The aim is to find, by calculation with LDA in VASP, the biaxial strain in the (100) plane for which the volume per atom of FeHSe2 (Pnnm) equals 13.682 Å³ within 0.030 Å³. Calculations are available at 0, +1.5, +3 and +4.5 % and at no other settings.

A first calculation is made at +4.5 % and returns 13.902 Å³. With the current result too high, the next step follows from the fact that stretching a crystal usually gives it more volume. That step is +1.5 %, and its value is 13.497 Å³.

The linear estimate from the last two runs is about +2.9 %, and the nearest available setting, +3 %, yields 13.702 Å³. Here the result agrees with the target of 13.682 Å³ to within the tolerance, and the search closes after three runs.